**Exercise: choosing from crystals that contain calcium by formation energy**

Using r2SCAN in VASP 6.6.1, we calculated the formation energy of one candidate at a time, looking among 13 crystals that contain calcium for a value of -1.984 eV/atom within 0.100 eV/atom. Earlier calculations had given the volume per atom for every candidate. These values are collected in the following table.

```
candidate      structure  volume per atom (Å³)
CaBr2           fluorite                  30.3
CaCu4Pt            P-6m2                  15.4
CaCdPd2          Heusler                  19.0
CaO2              I4/mmm                  12.1
Ca3H2I4           I4/mmm                  39.1
Ba2SrCaAg4Bi4       C2/m                  30.9
Ca2LiGe            F-43m                  23.8
CaMg3F8            Pm-3m                  10.8
SrCaNb2O6          Fm-3m                  13.0
SrCaTe2             R-3m                  35.1
CaMgGe4O10            P1                  11.0
CaZr2PbO6           Cmmm                  13.7
CaMg3O4            Pm-3m                  10.6
```

For crystals that contain calcium, earlier results indicated that a larger volume per atom mostly went with a higher formation energy. We used this to choose among the candidates. The search started with CaMg3F8. Its formation energy was -3.806 eV/atom. The value lay below the target, so the search moved to a larger volume per atom. For CaBr2, with 30.3 Å³, the calculation gave -2.348 eV/atom. From the last two results, a linear estimate gave a volume per atom of about 35.2 Å³. Of those not yet calculated, SrCaTe2 was nearest at 35.1 Å³. It gave -1.976 eV/atom. The result was within the tolerance of the target, which identified this crystal as the one sought.